### The pressure needed for a given lattice parameter a of SnTe (rock salt)

To find the pressure at which SnTe (rock salt) has a lattice parameter a of 6.160 Å within 0.010 Å, runs at several settings are calculated with SevenNet-l3i5 in SevenNet. Calculations are available only at 0, 1.5, 3 and 6 GPa.

The first run, at 0 GPa, gives 6.412 Å. So far the value is too high. It is known that pressure usually shortens the lattice parameters, and this points to 1.5 GPa as the next setting. The calculation there gives 6.337 Å. By a linear estimate from the last two runs, the target lies at about 5.0 GPa. The closest setting that can be used is 6 GPa, and it gives 6.164 Å. That is close enough to the target of 6.160 Å, and the search stops here.